Candidates: 9 crystals that contain molybdenum. Target formation energy: 0.0939 eV/atom, within 0.0200 eV/atom. Method: SevenNet-0 in SevenNet 0.13.0, one candidate at a time. Earlier calculations give the mean nearest-neighbour distance of each candidate:

| candidate | mean nearest-neighbour distance (Å) |
|---|---|
| TiTaMo (I4mm) | 2.7706 |
| TiNbRuMo (F-43m) | 2.7415 |
| ZrHf3Mo2N6 (R3) | 2.2249 |
| Zr2Mo (Fmmm) | 2.7854 |
| HfNbRu2Mo4 (P4/mmm) | 2.7509 |
| TaWMoP3 (P3m1) | 2.4738 |
| WMo2Si6 (C222) | 2.5505 |
| Rb2MoAsP (Immm) | 2.7612 |
| WMoSi4 (Cmmm) | 2.6090 |

For crystals that contain molybdenum, mean nearest-neighbour distance and formation energy tend to rise together. Earlier results show a larger mean nearest-neighbour distance mostly paired with a higher formation energy. This steers the choice.

The search starts with TiNbRuMo. The result is −0.4266 eV/atom.

The result falls short of the target. So the search moves to a larger mean nearest-neighbour distance, picking TiTaMo (2.7706 Å). The result is −0.2678 eV/atom.

This undershoots. The search turns to Zr2Mo, whose mean nearest-neighbour distance is larger at 2.7854 Å. The result is 0.0840 eV/atom.

This is the crystal sought. The search ends after three runs.